For Ag2S (Cmcm), we look for the biaxial strain in the (100) plane that brings the in-plane stress to -0.845 GPa, allowing a deviation of 0.060 GPa, and we do so by running PBEsol calculations in VASP. We should keep in mind that runs are possible only at -2.4, -1.2, +1.2 and +2.4 %.

The search opens with a run at +2.4 %, which gives 0.275 GPa. So far the result is too high. Physics tells us that more stretching needs more tensile stress, and following that hint we move to +1.2 %, where the value comes out at 0.148 GPa. Since the last step helped but did not reach the target, we go further, to -2.4 %, where the calculation gives -0.832 GPa. The result therefore lies close enough to the target of -0.845 GPa, and we stop after three runs.